Here is the search for a net spin moment per atom of 1.11 μB, within 0.03 μB, among 8 crystals that contain manganese. The net spin moment per atom was calculated for one candidate at a time, with SCAN+rVV10 in VASP 6.6.1.

The table below gives the volume per atom for each candidate, taken from earlier calculations.

```
candidate           volume per atom (Å³)
SrMnSO6 (P312)                    11.568
MnCu3 (Cu3Au type)                12.199
SrMnTeO6 (P312)                   13.317
MnO (wurtzite)                    13.425
MnAu3 (Cu3Au type)                16.502
MnPt3 (Cu3Au type)                14.357
MnAg3 (Cu3Au type)                16.590
SrMnWO6 (P312)                    13.183
```

Past results for crystals that contain manganese show the volume per atom and net spin moment per atom rising together for the most part, with a larger volume per atom generally meaning a larger net spin moment per atom. That shaped the order of the search. I started with MnAu3, which came out at 1.16 μB. That is too high, so the next candidate had a smaller volume per atom: MnPt3, at 14.357 Å³. It gave 1.13 μB. This crystal fits the target, so no further candidates needed checking.